Which strain along [001] under uniaxial stress gives CoNiSi4 (P4/mmm) a uniaxial stress of -1.122 GPa within 0.300 GPa? Calculations with PBE in SIESTA answer this. No settings other than -2, -1, +1 and +2 % can be run.

A first calculation at +1 % returns 1.189 GPa.

Because more stretching needs more tensile stress, a value that is too high points to -1 % as the next setting. That run gives -1.316 GPa. With the result this close to -1.122 GPa, within the tolerance, no further runs are needed. The search took two runs.